### Crystals of space group I-4 that contain nitrogen: selection by maximum zone-centre phonon frequency without LO shift

Among 8 crystals of space group I-4 that contain nitrogen, a crystal with a maximum zone-centre phonon frequency without LO shift of 450 cm⁻¹ ± 10 cm⁻¹ is sought. Candidates are calculated one by one with MACE-MPA-0+D3(BJ) in MACE.

Earlier calculations give the following values of the bulk modulus for the candidates.

| candidate | bulk modulus (GPa) |
|---|---|
| In4As2PN | 74.50 |
| SiGe5N8 | 195.95 |
| Mg2SiGeN4 | 165.52 |
| Cd2SiGeN4 | 159.10 |
| Ba2SiGeN4 | 114.42 |
| Al4As2PN | 108.77 |
| Sr2SiGeN4 | 136.81 |
| Ca2SiGeN4 | 132.47 |

Trend for crystals of space group I-4 that contain nitrogen from earlier results: higher bulk modulus, mostly higher maximum zone-centre phonon frequency without LO shift. The search follows this trend.

The search begins with Mg2SiGeN4, for which the calculated maximum zone-centre phonon frequency without LO shift is 803 cm⁻¹. Above target, so the next choice is In4As2PN, with a lower bulk modulus of 74.50 GPa. It yields 446 cm⁻¹. With a deviation from 450 cm⁻¹ inside the tolerance, this crystal is the one sought.